The task is to find the share of Ni replaced by Ti at which Al3NiPt (P3m1) has a density of states near the Fermi level of 0.575 states/eV per atom. A result within 0.030 states/eV per atom counts. We use PBEsol in VASP 6.6.1. Our choice is limited to 0, 33.3, 66.7 and 100 %. Any other setting is outside what we can compute.

We start at 100 %. The result is 0.646 states/eV per atom.

The first run sat at the edge of the available settings. Its result was too high, so every remaining candidate lies on one side. We try 66.7 % and get 0.517 states/eV per atom.

No setting reaches the target. The target of 0.575 states/eV per atom lies between the results for 66.7 % and 100 %, which are neighbours, but neither is within the tolerance. The closest is 66.7 %, with 0.517 states/eV per atom. A straight line between the two results reaches the target at about 82 %.